Looking for the strain along [001] under uniaxial stress that puts the mean nearest-neighbour distance of MgSe (rock salt) at 2.705 Å to within 0.001 Å, using PET-OMAD-S calculations in UPET. The available settings are limited to 0, +1.2, +2.4 and +3.6 %, and the answer must be sought among these.

We started at 0 % and got 2.723 Å. Since the first run already used an extreme setting and its value was too high, the search can only move one way. +2.4 % is next and gives 2.711 Å. Drawing a straight line through the last two points puts the target near +3.6 %. So next is +3.6 %: 2.705 Å. This falls within the tolerance of the target, and the search ends after three runs.

All runs so far, in the order we ran them:

| strain (%) | mean nearest-neighbour distance (Å) |
|---|---|
| 0 | 2.723 |
| 2.4 | 2.711 |
| 3.6 | 2.705 |